This report tracks a search: we vary the biaxial strain in the (0001) plane for InN (wurtzite) until its volume per atom reaches 16.58 Å³ within 0.03 Å³, calculating with MACE-MPA-0 in MACE. At present the workflow accepts just the settings 0, +1, +2 and +3 %.

We begin with a run at 0 %, which gives 16.17 Å³.

The result so far is too low. Since stretching a crystal usually gives it more volume, the search moves to +1 %, which gives 16.37 Å³.

A straight line through the last two runs reaches the target at about +2.0 %. The nearest available setting is +2 %, and it gives 16.57 Å³.

This is within the tolerance, so the search ends.